Selecting from crystals that contain scandium by volume per atom

Using PBE in VASP 6.6.1, we calculate the volume per atom of 8 crystals that contain scandium one by one until a value of 23.53 Å³, within 0.30 Å³, is found. As a guide, the known values of the mean atomic mass are listed below for each candidate.

```
candidate          mean atomic mass (u)
Sc3B2N (P4mm)                     28.42
Sc4Nb3C (P-43m)                   58.82
ScAl3As4 (P-43m)                  53.20
ScTa3F (P4/mmm)                  121.36
ScAl2P3 (P-4m2)                   31.97
Sc2ZrAs3 (P6/mmm)                 67.65
ScAl4 (C2/m)                      30.58
Sc3I2 (R-3c)                      77.73
```

Among crystals that contain scandium, a higher mean atomic mass has mostly gone together with a larger volume per atom in earlier results, and the choice of candidates is guided by this.

We start with ScAl4, which gives 17.76 Å³. With the result below the target, we continue with Sc2ZrAs3, whose mean atomic mass is higher at 67.65 u. It gives 21.49 Å³. The last two results define a straight line that reaches the target at a mean atomic mass of about 87.92 u. The nearest candidate still available is Sc3I2, with 77.73 u, and its result is 28.46 Å³. For the wanted crystal, the guiding rule and the computed results point to a mean atomic mass in the range from 67.65 u to 77.73 u. None of the candidates not yet tried lies within that range, and so the search stops after the three runs. The nearest value we obtained was 21.49 Å³, for Sc2ZrAs3.